Goal: find the biaxial strain in the (0001) plane that brings the mean nearest-neighbour distance of ScZnGaO4 (R3m) to 1.9607 Å within 0.0004 Å, using r2SCAN calculations in the unnamed code. The settings open to me are -0.75, 0, +0.75 and +1.5 %. Nothing in between can be run.

A first calculation at 0 % yields 1.9639 Å. It is known that stretching a crystal usually moves its atoms apart. The value I have is too high, so I stepped to −0.75 % on the appropriate side and obtained 1.9608 Å. This is close enough to the target of 1.9607 Å, and the search ends after two runs.